The target is a band gap of 3.454 eV for ZrHfO4 (Cmmm), with a tolerance of 0.004 eV. We vary the strain along [001] under uniaxial stress and compute each setting with PBEsol in GPAW. Runs are possible only at -1.6, -0.8, 0, +0.8 and +1.6 %, and the search therefore stays within this set.

At +0.8 %, the first calculation yields 3.444 eV. Too low. A single run gives no direction, so we add a run at -0.8 %, which yields 3.404 eV. Since the last step worsens the result, we cross to +1.6 % and find 3.453 eV. The result meets the target of 3.454 eV within the tolerance, so the search stops here.